Calculations with PET-OMat-S in UPET are used to find which of 10 crystals that contain arsenic has a density of 3.323 g/cm³. Candidates are taken one by one, and a deviation of up to 0.200 g/cm³ is accepted. For each candidate, the mean atomic mass is already available:

| candidate | mean atomic mass (u) |
|---|---|
| Al2InB3As6 (Cm) | 54.23 |
| AlIn4As5 (Cm) | 86.09 |
| SmCoAsF (P4/nmm) | 75.80 |
| CoAgAs4 (P2_1/c) | 77.75 |
| LiMnAsO4 (I-4) | 28.69 |
| Al3Ga2InAs6 (Cm) | 65.40 |
| AlIn4As5 (I-4) | 86.09 |
| Al3As2P (Cc) | 43.63 |
| CoCuAs4 (P-1) | 70.36 |
| GaIn3As3P (Pmm2) | 83.74 |

In crystals that contain arsenic, as earlier results show, the density mostly rises with the mean atomic mass: a higher mean atomic mass goes with a higher density. This guides the search. The search starts with Al3Ga2InAs6, which gives 4.421 g/cm³. The value lies above the target, so the next candidate needs a lower mean atomic mass. Al2InB3As6, with 54.23 u, gives 4.612 g/cm³. This is against the rule of thumb: Al2InB3As6 lies further from the target. Other factors besides the mean atomic mass matter. The search continues. Since the value is too high, Al3As2P is chosen next for its lower mean atomic mass, 43.63 u. It gives 3.206 g/cm³. The result meets the target value 3.323 g/cm³. This crystal is the one sought, found after three runs.